Among 10 films that contain vanadium, the workflow searches for one with an ionisation energy of 6.5 eV within 0.1 eV. The ionisation energy is obtained from r2SCAN calculations in VASP 6.6.1, one candidate at a time. The crystal structures used here were relaxed beforehand with PBE. The following table gives the band gap of the candidates, as obtained in earlier calculations.

| candidate | crystal structure | film | band gap (eV) |
|---|---|---|---|
| VAlO4(100) | I-4m2 | 7.4 Å | 1.6 |
| NbVO4(100) | I-4m2 | 3.9 Å | 0.5 |
| CaV2O6(110) | C2/m | 6.9 Å | 3.1 |
| BiVO4(110) | I4_1/amd | 10.5 Å | 2.8 |
| HfVO4(110) | I4_1md | 4.7 Å | 0.3 |
| TiVO4(010) | Cmmm | 6.6 Å | 0.4 |
| VO2(001) | P4_2/mnm | 4.3 Å | 0.2 |
| V2Mn2O7(110) | C2/m | 5.1 Å | 1.6 |
| NbVO5(100) | Pmn2_1 | 5.6 Å | 2.4 |
| LaVO4(100) | I4_1/amd | 3.8 Å | 3.8 |

In earlier results for films that contain vanadium, the ionisation energy mostly rises with the band gap, so that a larger band gap goes with a higher ionisation energy. The candidates are chosen accordingly. The first calculation is for HfVO4(110). Its ionisation energy comes out as 5.2 eV. Because the value is too low, the search turns to V2Mn2O7(110), which has a larger band gap (1.6 eV). The calculation gives 6.5 eV. That meets the target of 6.5 eV within the tolerance, and the search stops after two runs.